Among 11 crystals that contain scandium, the task is to identify a crystal whose formation energy equals -0.86 eV/atom within 0.09 eV/atom. Each candidate in turn is calculated with r2SCAN in VASP 6.6.1. The mean nearest-neighbour distance of each candidate, known from earlier calculations, is listed in the table below.

| candidate | mean nearest-neighbour distance (Å) |
|---|---|
| Sc6GaTe2 (P-62m) | 2.8807 |
| Y3Sc2InN6 (Cm) | 2.3116 |
| ScAl2SiNO (R-3m) | 2.0696 |
| ScAl4GaIn2O12 (P1) | 1.8639 |
| ScAu3 (P6_3/mmc) | 2.9288 |
| ScTaO4 (P2_1/c) | 1.9938 |
| Y2ScInN4 (P4mm) | 2.2870 |
| LaScAl4 (F-43m) | 2.9409 |
| Lu5Sc3Te (P-62m) | 3.1662 |
| Sc6AlGaN8 (C2) | 2.1752 |
| ScInO3 (Pna2_1) | 2.0940 |

For crystals that contain scandium, it is known from earlier results that the mean nearest-neighbour distance and the formation energy mostly rise together: those with a larger mean nearest-neighbour distance tend to have a higher formation energy. This served as a guide in choosing.

For Y3Sc2InN6, the first candidate, the formation energy is -1.70 eV/atom.

As this is below the target, the next candidate is Sc6GaTe2, whose mean nearest-neighbour distance of 2.8807 Å is larger. Its calculation yields -0.82 eV/atom.

This value meets the target within the tolerance, so this crystal is the one being looked for.